## Which of the crystals of three elements has the wanted band gap

The task is to find, among 9 crystals of three elements, a crystal with a band gap of 0.36 eV, to within 0.05 eV. Each candidate is calculated separately with PBEsol+D3 in SIESTA 5.4.2.

Earlier calculations give the formation energy for every candidate. These values are collected in the following table.

| candidate | structure | formation energy (eV/atom) |
|---|---|---|
| Cd5Te4Se | I-4 | -0.3112 |
| Cd2PbS3 | I-4m2 | -0.6218 |
| CuAsN2 | I-42d | 0.2809 |
| SiSn3O8 | C2/m | -1.9197 |
| Ga4Se3S | R3m | -0.6254 |
| In3AsP2 | C222 | -0.2014 |
| KCdF3 | cubic perovskite | -2.6771 |
| Cd2SeS | Cm | -0.6259 |
| CuPN2 | I-42d | -0.4524 |

Within crystals of three elements, earlier results show that the band gap is mostly smaller when the formation energy is higher. Candidates are chosen with this in mind. The search begins with Cd2PbS3, which gives 1.33 eV. We need a lower value and therefore a higher formation energy. The next candidate, CuAsN2 (0.2809 eV/atom), yields 0.00 eV. A straight line through the last two results puts the target at a formation energy of about 0.0366 eV/atom. Of those left, In3AsP2 comes nearest (-0.2014 eV/atom), and it gives 0.37 eV. This is the crystal the search was looking for.